**Identifying, among crystals of space group I-42m, a crystal with a given band gap**

Among 9 crystals of space group I-42m, a crystal with a band gap of 3.19 eV, within 0.10 eV, was sought by calculating the band gap of one candidate after another with r2SCAN+rVV10 in VASP. For each candidate, the volume per atom had already been calculated. These values are as follows.

| candidate | volume per atom (Å³) |
|---|---|
| Si7Sn | 21.556 |
| Zr2HfTiO8 | 10.895 |
| Zr3TiO8 | 11.012 |
| Mg4TeSe2S | 26.651 |
| CaLi2GeO4 | 10.781 |
| ScAl2BiO6 | 9.978 |
| AgIO4 | 15.208 |
| AlGaTl2Se4 | 25.934 |
| Ga4Bi2SbP | 27.477 |

The choice was guided by earlier results for crystals of space group I-42m, in which a larger volume per atom usually accompanied a smaller band gap.

The first candidate is Mg4TeSe2S, whose band gap comes out as 3.05 eV.

The result lies below the target, and the search moves to a smaller volume per atom. For AlGaTl2Se4 (25.934 Å³) the calculation yields 0.80 eV.

The value for AlGaTl2Se4 departs from the expected trend, and the volume per atom is therefore not all that counts. Since the value falls short of the target, the next candidate is AgIO4, whose volume per atom is smaller at 15.208 Å³. Its result is 0.33 eV.

The result for AgIO4 moved away from the target, contrary to the rule of thumb, which shows that the volume per atom is not the only factor. As the value is below the target, ScAl2BiO6 is chosen next for its smaller volume per atom of 9.978 Å³, and it gives 3.18 eV.

Its result meets the target of 3.19 eV within the tolerance, which identifies it as the crystal sought.